The aim is to find, among 11 crystals of the NiAs type, a crystal with a lattice parameter a of 3.323 Å, accepted within 0.050 Å. Each candidate is calculated separately with SevenNet-0, using SevenNet.

Each candidate's mean atomic mass is already known. The table below lists these values.

\begin{tabular}{lr}
\hline
candidate & mean atomic mass (u) \\
\hline
CdTe & 120.0 \\
TaN & 97.5 \\
ZrAs & 83.1 \\
ZrTe & 109.4 \\
MnP & 43.0 \\
NiTe & 93.1 \\
ScTe & 86.3 \\
NiAs & 66.8 \\
NiS & 45.4 \\
NiSe & 68.8 \\
AlCo & 43.0 \\
\hline
\end{tabular}

The choice of candidates is guided by earlier results for crystals of the NiAs type: there, a higher mean atomic mass mostly comes with a larger lattice parameter a.

The first candidate is TaN, with a calculated lattice parameter a of 2.923 Å.

The result is below the target. The search therefore moves to a crystal with a higher mean atomic mass, CdTe (120.0 u), which gives 4.333 Å.

The last two results, joined by a straight line, meet the target at a mean atomic mass of about 103.9 u. Of the remaining crystals, ZrTe (109.4 u) is closest. It gives 3.758 Å.

At this point the workflow stops. The rule used to choose candidates, together with the results gathered, places the wanted mean atomic mass between 97.5 u and 109.4 u. None of the candidates not yet computed has a value in that interval, so no further run is started. The nearest result was that of TaN, 2.923 Å.